**Choosing the strain along [001] under uniaxial stress at which CdSe (rock salt) attains a required transverse strain**

This section looks for the strain along [001] under uniaxial stress at which the transverse strain of CdSe (rock salt) comes to 0.452 % (to within 0.040 %). The calculations use AM05 in VASP. A run may be requested at -1.5, -0.75, +0.75 and +1.5 %, but not at any other setting.

We begin at +1.5 %, which gives -0.410 %.

So far the result is too low. Given that a crystal that is stretched in one direction usually shrinks across it, the setting on the side indicated is -0.75 %, and it yields 0.215 %.

A linear estimate from the last two runs puts the target at roughly -1.60 %. We therefore run at -1.5 %, the closest available setting, and obtain 0.430 %.

That meets the target: at -1.5 % the result is 0.430 %, found after three runs.